The c-axis product of resistivity and mean free path of HfW2 (cubic Laves) is to be brought to 14.656 ×10⁻¹⁶ Ω m² (tolerance 0.030 ×10⁻¹⁶ Ω m²) by varying the strain along [111] under uniaxial stress. Each run uses PBEsol in the unnamed code. Runs can be set up at -1, -0.5, +0.5 and +1 %. Intermediate settings are not possible.

Initial setting -0.5 %. Result: 14.440 ×10⁻¹⁶ Ω m². Too low. One run does not show which way to go, so a second run at +0.5 %: 14.661 ×10⁻¹⁶ Ω m². The target was 14.656 ×10⁻¹⁶ Ω m², and this result is within tolerance. Done. For exactly 14.656 ×10⁻¹⁶ Ω m², interpolation gives about +0.477 %.